Calculations at the PET-MAD-S 1.6 level in UPET were used to locate the strain along [11-20] under uniaxial stress at which Pb4Te3Se (R-3m) attains a uniaxial stress of 0.502 GPa, to within 0.100 GPa. Runs can be carried out only at -3, -1.5, +1.5 and +3 %, with no intermediate settings.

The search starts at -3 % with a result of -1.107 GPa.

With the current value too low, the choice of the next setting follows from the fact that more stretching needs more tensile stress. Accordingly, -1.5 % is calculated next and yields -0.557 GPa.

The linear estimate based on the last two runs is about +1.4 %, and the closest setting that can be used, +1.5 %, gives 0.515 GPa.

Since this is within the tolerance, the search is complete after three runs.